Goal: find the strain along the line at right angles to a shortest lattice vector under uniaxial stress at which ZrSnSe3S (single layer) has a minimum direct gap of 0.949 eV, within 0.006 eV. We use r2SCAN calculations in VASP 6.6.1. Values are available at -1, 0, +1 and +2 %. Other settings have no entries.

Run 1 is at 0 %. The result is 0.821 eV. The result is below the target. A second run at +1 % shows the direction. It gives 0.911 eV.

Moving further in the same direction, we run at +2 %. This gives 0.945 eV. The result is within the tolerance, so no further run is needed.